Problem: which of 11 crystals of space group Cmmm that contain selenium has a mean nearest-neighbour distance of 2.9191 Å, within 0.0200 Å? I calculate the mean nearest-neighbour distance with SevenNet-l3i5 in SevenNet, one candidate at a time.

I use the known mean atomic mass of the candidates, given in the following table.

| candidate | mean atomic mass (u) |
|---|---|
| PtMoSe4 | 101.15 |
| Sn4TeSe3 | 104.92 |
| AlWSe2S2 | 72.15 |
| Bi4TeSeO4 | 110.65 |
| Ga4TeSeO4 | 54.95 |
| Ge4TeSe3 | 81.88 |
| AlWSe4 | 87.78 |
| Hg4TeSe3 | 145.86 |
| Pb4SeS3 | 125.49 |
| In4TeSeO4 | 72.98 |
| Sn3Se2S | 91.02 |

In earlier results for crystals of space group Cmmm that contain selenium, the mean nearest-neighbour distance is mostly larger when the mean atomic mass is higher. This tells me which candidate to try.

First I calculate Ga4TeSeO4: 2.2256 Å.

Too low. I move to a higher mean atomic mass and choose Bi4TeSeO4 (110.65 u), which gives 2.5591 Å.

The result is below the target. Next I try Hg4TeSe3, whose mean atomic mass is higher (145.86 u), and obtain 2.9199 Å.

That matches the target of 2.9191 Å within the tolerance, so I stop here.